Among 9 crystals that contain cobalt, a crystal with a Sommerfeld coefficient of 1.6 mJ/(K²·mol of atoms) (tolerance 0.1 mJ/(K²·mol of atoms)) was sought. Each candidate was calculated in turn with PBEsol+DMFT in w2dynamics. Before these calculations, all structures were relaxed with r2SCAN. The calculations assume a paramagnet at 600 K. Values of maximum instantaneous d-shell moment for all candidates, taken from previous calculations, were as follows.

```
candidate	structure	max. instantaneous moment of a d shell (μB)
Hf2Co	I4/mcm	1.43
CoGe2	I4/mmm	1.40
Ta2Co	I4/mcm	1.43
CoCuSn4	P4/mmm	1.35
Al2Co	antifluorite	1.30
YFeCo	Imma	2.32
CoGe2	I4/mcm	1.38
CoAuSn4	P4/mmm	1.36
Co2SiGe3	Pn-3m	1.31
```

For crystals that contain cobalt, earlier results indicated that the Sommerfeld coefficient was mostly larger where the maximum instantaneous d-shell moment was larger. The search made use of this.

Run one was done for Ta2Co and gave 2.0 mJ/(K²·mol of atoms). To bring the value down, a smaller maximum instantaneous d-shell moment was needed. CoGe2 (I4/mmm), at 1.40 μB, was calculated and returned 1.6 mJ/(K²·mol of atoms). This crystal satisfied the criterion, and the search was closed.